# A search of antimony-doped crystals that contain sulfur for a given substitution energy

Which of 12 antimony-doped crystals that contain sulfur has a substitution energy of 4.339 eV, within 0.100 eV? The substitution energy is calculated with rev-vdW-DF2 in VASP 6.6.1, one candidate at a time. The table lists the change in volume per atom of each candidate from earlier calculations.

| candidate | crystal structure | defect | change in volume (%) |
|---|---|---|---|
| WMoSe2S2 | P3m1 | Sb-doped, cell of 24 atoms | 1.1 |
| Pt4Se5S3 | P3m1 | Sb-doped, cell of 36 atoms | 2.3 |
| WMo3Te4S4 | P3m1 | Sb-doped, cell of 36 atoms | −0.4 |
| NbSnSe2S2 | P3m1 | Sb-doped, cell of 24 atoms | 3.9 |
| NbWMo2S8 | Pmm2 | Sb-doped, cell of 24 atoms | 4.4 |
| W2Se3S | P3m1 | Sb-doped, cell of 24 atoms | 1.4 |
| VMoS4 | P-6m2 | Sb-doped, cell of 24 atoms | 4.3 |
| Pt3Se4S2 | P3m1 | Sb-doped, cell of 36 atoms | 1.3 |
| GeSnS4 | P-3m1 | Sb-doped, cell of 24 atoms | 2.6 |
| WMoTeS3 | P3m1 | Sb-doped, cell of 24 atoms | 4.0 |
| TiMoTeS3 | P3m1 | Sb-doped, cell of 24 atoms | 2.0 |
| WSeS | P-6m2 | Sb-doped, cell of 24 atoms | 1.9 |

The choice is guided by earlier results. For antimony-doped crystals that contain sulfur, a larger change in volume per atom mostly means a higher substitution energy.

We start with Sb-doped WMoSe2S2, which gives 1.930 eV. Since the result is too low, the next choice is Sb-doped NbSnSe2S2, with a larger change in volume per atom of 3.9 %. The calculation gives 1.946 eV. Too low. Next comes Sb-doped NbWMo2S8, whose change in volume per atom is larger at 4.4 %. Its result is 4.666 eV. Drawing a straight line through the last two points gives a change in volume per atom near 4.3 %. Sb-doped VMoS4, at 4.3 %, is the nearest remaining choice. It yields 4.455 eV. This is too high. The next candidate should have a smaller change in volume per atom. Sb-doped WMoTeS3, at 4.0 %, gives 4.360 eV. This crystal meets the target. No further candidates are needed.